The task is to find, among 11 crystals that contain scandium, one whose formation energy is −2.71 eV/atom to within 0.07 eV/atom. Each candidate is calculated in turn with PBE in VASP 6.6.1.

The following table gives the known mean atomic mass of each candidate.

```
candidate              mean atomic mass (u)
ScGaInN3 (C2/m)                        45.3
Y2ScAl3N6 (Pmmm)                       32.3
ScNb3Re2 (Imm2)                       116.0
Sc5PN4 (R-3m)                          31.2
ScGaSi2O7 (C2)                         25.7
ScPb2SbO6 (Fm-3m)                      67.7
ScCoTe (half-Heusler)                  77.2
YSc2GaN4 (I4/mmm)                      38.1
ScAlAs2 (P4/mmm)                       55.4
Lu2ScIn9 (P-3m1)                      119.0
KBa6Sc (P-6m2)                        113.5
```

Among crystals that contain scandium, a higher mean atomic mass mostly goes with a higher formation energy, according to earlier results. This helps us choose the next candidate.

The first candidate is ScAlAs2, and its formation energy comes out as −0.71 eV/atom.

This is too high, so we turn to a crystal with a lower mean atomic mass: ScGaSi2O7, with 25.7 u. It gives −2.73 eV/atom.

This crystal meets the requirement, and we stop here after two runs.